### Selection of films that contain cadmium by ionisation energy

The task is to identify which of 14 films that contain cadmium has an ionisation energy of 5.13 eV, within 0.04 eV. The ionisation energy is calculated for one candidate at a time with PBE in GPAW 26.7.0. The following table summarises the band gap of the candidates, taken from earlier calculations.

| candidate | crystal structure | film | band gap (eV) |
|---|---|---|---|
| CdF2(110) | fluorite | 9.7 Å | 2.70 |
| ZnCdHgTe3(010) | Imm2 | 9.2 Å | 1.09 |
| MgCd2Te3(11-20) | P3m1 | 4.7 Å | 2.20 |
| CdTe(10-10) | P3_221 | 5.3 Å | 1.00 |
| CdHgS2(110) | Pmn2_1 | 14.6 Å | 0.83 |
| BaCd2As2(10-11) | P-3m1 | 10.6 Å | 0.55 |
| Zn4CdTe4S(100) | Imm2 | 4.3 Å | 2.51 |
| Zn4CdO5(10-10) | – | 14 Å, Cd at the surface | 0.43 |
| ZnCd2Se2S(010) | Cm | 6.3 Å | 1.66 |
| CdSiN2(11-20) | R3m | 6.3 Å | 0.68 |
| CdSnTeSe(11-20) | R3m | 6.5 Å | 1.36 |
| Cd6Te5Se(10-10) | P31m | 13.9 Å | 1.22 |
| Cd2SeS(11-20) | P3m1 | 8.6 Å | 1.67 |
| Cd5Se2S3(010) | Cm | 6.4 Å | 1.61 |

Within films that contain cadmium, earlier results show a higher ionisation energy for most of those with a larger band gap. This serves as a guide in choosing among the candidates. A first calculation, for Cd5Se2S3(010), gives 5.79 eV. Since the result exceeds the target, the next candidate should have a smaller band gap. This is ZnCdHgTe3(010) (1.09 eV), which gives 5.14 eV. The search is therefore complete, with this crystal as the result after two runs.